## Finding the pressure that gives Nb2SnO6 (P-3m1) the wanted band gap

For Nb2SnO6 (P-3m1), I'm looking for the pressure that gives a band gap of 0.85 eV ± 0.01 eV, using PBEsol in CP2K. Structures: relaxed earlier with r2SCAN, then used as they were. The settings we could run are 0, 2, 4 and 6 GPa. Nothing in between was computed.

Starting point 0 GPa, result 1.15 eV.

The value from the first run is too high, and that run used the end setting of the range. So the only settings worth trying are on the opposite side. With 2 GPa the result is 1.05 eV.

The last two runs, joined by a straight line, hit the target at roughly 6.0 GPa. 6 GPa is the nearest setting I can use, and it gives 0.85 eV.

Good enough. The search ends here, after three runs in total.